Calculations with the unnamed code at the r2SCAN level are used to find the share of Te replaced by S at which CuPtTe2 (P4/mmm) has a lattice parameter a of 3.7977 Å ± 0.0200 Å. The permitted settings are 0, 25, 50, 75 and 100 %. No other values can be requested.

The first run, at 100 %, gives 3.5131 Å. After the first run, at a boundary setting, the value fell short of the target. The search continues on the one remaining side with 75 %, which yields 3.5977 Å. A straight line through the last two runs reaches the target at about 16 %. The nearest available setting is 25 %, which gives 3.7969 Å. The result matches 3.7977 Å within the tolerance. The search ends after three runs.